Goal: the biaxial strain in the (11-20) plane at which NbCrCN (P3m1) has a density of 7.04 g/cm³, within 0.01 g/cm³. Calculations with r2SCAN in VASP. Only 0, +1, +2 and +3 % are available as settings.

Beginning at +2 %: 7.14 g/cm³.

Because stretching a crystal usually lowers its density and the current value is too high, +3 % is tried next. It gives 7.04 g/cm³.

This is within tolerance, and the search ends after two runs.